Finding the biaxial strain in the (0001) plane that gives Ba3BPO3 (P6_3/mmc) a set static permittivity

This section looks at the static permittivity of Ba3BPO3 (P6_3/mmc). We look for the biaxial strain in the (0001) plane where it equals 15.79, within 0.10. All runs use PBEsol in the unnamed plane-wave code. Only the following settings are possible for the runs: -1, 0, +1 and +2 %.

We begin with a run at +2 %. It gives 17.99. The search started at one end of the range, and the result was too high. That leaves only the settings on one side. I chose +1 % for the next run. The result was 16.93. A linear estimate from the last two runs gives about −0.1 %. The closest setting we have is 0 %. The run there gives 16.20. Fitting a straight line to the last two runs, we expect the target at about −0.6 %. We run at −1 %, as close as we can get. The result is 15.83. That is close enough to the target of 15.79. The search stops here.